Finding the biaxial strain in the (10-10) plane that gives GaAlN2 (P3m1) a target density

The question addressed here is what biaxial strain in the (10-10) plane gives GaAlN2 (P3m1) a density of 4.709 g/cm³, to within 0.005 g/cm³. Each step is a calculation with PBEsol, carried out in VASP. The available settings are limited to 0, +0.5, +1 and +1.5 %.

The search begins at 0 %, which yields 4.745 g/cm³. The value so far is too high. Since stretching a crystal usually lowers its density, the next run used +1 %, which gave 4.680 g/cm³. From a linear estimate the target should lie at roughly +0.55 %. The run is made at +0.5 %, the closest available setting, and returns 4.712 g/cm³. This is within the tolerance of the target, so the search ends here.